We looked for the pressure at which the lattice parameter c of Sr2CrN3 (P-1) comes to 6.607 Å, give or take 0.009 Å. All runs were done with PBEsol in VASP. The available runs cover 0, 3, 6 and 12 GPa, and nothing in between or beyond.

The search begins at 6 GPa, with a result of 6.503 Å.

The value so far is too low. Since pressure usually shortens the lattice parameters, the next setting to try is 3 GPa, which gives 6.550 Å.

Going by a straight line through the last two runs, the target should be at about -0.6 GPa. Running at the nearest setting, 0 GPa, gives 6.603 Å.

That is within the tolerance, so the search stops here.